Question: at which pressure does the mean nearest-neighbour distance of ZrC (rock salt) reach 2.3365 Å, within 0.0020 Å? We answer this with PBE calculations in CP2K 2026.2. The list of possible settings is fixed: 0, 4, 8, 12 and 16 GPa. Runs at other settings are not possible.

We start at 16 GPa. The result is 2.3127 Å. The search stands at a value that is too low. It is known that pressure usually brings the atoms closer together. Following that, the next setting is 12 GPa. It gives 2.3238 Å. Drawing a straight line through the last two results gives about 7.4 GPa. The next run is at 8 GPa, the nearest option. The result is 2.3356 Å. That is within the tolerance of the target. The search ends here.

Here is the full list of runs. The order is the order in which they were made.

\begin{tabular}{lr}
\hline
pressure (GPa) & mean nearest-neighbour distance (Å) \\
\hline
16 & 2.3127 \\
12 & 2.3238 \\
8 & 2.3356 \\
\hline
\end{tabular}